### Target elastic constant C11 among crystals of two elements

A crystal with an elastic constant C11 of 262.8 GPa, within 20.0 GPa, is sought among 14 crystals of two elements. One candidate at a time is calculated with PET-OMat-S in UPET 0.3.1. The table below gives the mean nearest-neighbour distance of each candidate. All values come from earlier calculations.

\begin{tabular}{lr}
\hline
candidate & mean nearest-neighbour distance (Å) \\
\hline
RbBi2 (cubic Laves) & 3.6261 \\
GeC3 (P-4m2) & 1.7310 \\
Ir7W (Fm-3m) & 2.7463 \\
PdRu4 (P-3m1) & 2.6520 \\
CaTe (rock salt) & 3.1998 \\
CuAg (P3m1) & 2.6260 \\
Be12Ni (I4/mmm) & 2.1388 \\
CaO (rock salt) & 2.4200 \\
AlFe3 (Fm-3m) & 2.4802 \\
Li3Ag (Fm-3m) & 2.7934 \\
FeAu7 (Im-3m) & 2.8334 \\
Sn3N4 (Fd-3m) & 2.1452 \\
CoMo2 (I4/mcm) & 2.4900 \\
BaSe (rock salt) & 3.3437 \\
\hline
\end{tabular}

We rely on a trend found in earlier results for crystals of two elements. A larger mean nearest-neighbour distance there mostly comes with a lower elastic constant C11. This trend informs which candidate to try. The search starts with Li3Ag, which gives 26.9 GPa. The value lies below the target. The next choice is Be12Ni, with a smaller mean nearest-neighbour distance of 2.1388 Å. It gives 268.4 GPa. This crystal meets the target within the tolerance. The search is complete.